Dependence of the mean nearest-neighbour distance of HfO2 (Pca2_1) on the strain along [010] under uniaxial stress

This section determines the strain along [010] under uniaxial stress that brings the mean nearest-neighbour distance of HfO2 (Pca2_1) to 2.051 Å, to within 0.001 Å, using PET-MAD-S 1.6+D3(BJ) as implemented in UPET 0.3.1. Calculations are available only at the settings -1.6, -0.8, 0, +0.8 and +1.6 %.

A first calculation at +0.8 % gives a value of 2.065 Å. It is established that stretching a crystal usually moves its atoms apart. Since the value so far is too high, the search moved to 0 %, where the calculation gave 2.060 Å. The last two results, joined by a straight line, point to about -1.44 %. Since the nearest available setting is -1.6 %, the next run is made there. It gives 2.051 Å. That result is within the tolerance, and the search is complete after three runs.

The table below lists all runs described above, in the order in which they were carried out.

```json
[
  {"strain (%)": 0.8, "mean nearest-neighbour distance (Å)": 2.065},
  {"strain (%)": 0, "mean nearest-neighbour distance (Å)": 2.060},
  {"strain (%)": -1.6, "mean nearest-neighbour distance (Å)": 2.051}
]
```